**The maximum atomic spin moment of films that contain nickel and a search for a set value**

We search 12 films that contain nickel for a maximum atomic spin moment of 2.818 μB, allowing 0.090 μB. One candidate at a time is calculated with vdW-DF-cx in SIESTA 5.4.2. The geometries are those obtained by relaxing each crystal with PBEsol. Previous calculations supply the density of states near the Fermi level for all candidates. They are collected in the following table.

| candidate | crystal structure | film | DOS within 0.2 eV of the Fermi level (states/eV per atom) |
|---|---|---|---|
| CoNiRu(010) | Pmm2 | 8.9 Å | 1.5 |
| Ni2Pt(001) | P2/m | 18.8 Å | 1.6 |
| FeNi(100) | P4/nmm | 6.1 Å | 1.1 |
| FeNiB(010) | Ima2 | 10.0 Å | 0.8 |
| Fe3Co2Ni5(110) | – | 9 Å, Co at the surface | 1.0 |
| NiCu(001) | C2/m | 4.2 Å | 1.3 |
| Fe3Ni5Ru2(110) | – | 9 Å, Ru at the surface | 1.5 |
| NiPd3(001) | C2/c | 8.8 Å | 1.7 |
| Fe5CoNi2(010) | Cmm2 | 7.7 Å | 1.0 |
| NiPt(11-20) | WC type | 8.0 Å | 1.6 |
| Fe3Ni5Cu2(110) | – | 9 Å, Cu at the surface | 0.8 |
| Ni5Pd(001) | P2/m | 12.2 Å | 1.8 |

Among films that contain nickel, a higher density of states near the Fermi level mostly goes with a smaller maximum atomic spin moment, as earlier results show. The search uses this to pick candidates.

Starting with Fe3Co2Ni5(110), the maximum atomic spin moment comes out as 2.580 μB. Below the target: the next choice is FeNiB(010), with a lower density of states near the Fermi level of 0.8 states/eV per atom, giving 2.794 μB. This is the crystal sought. It was found after two runs.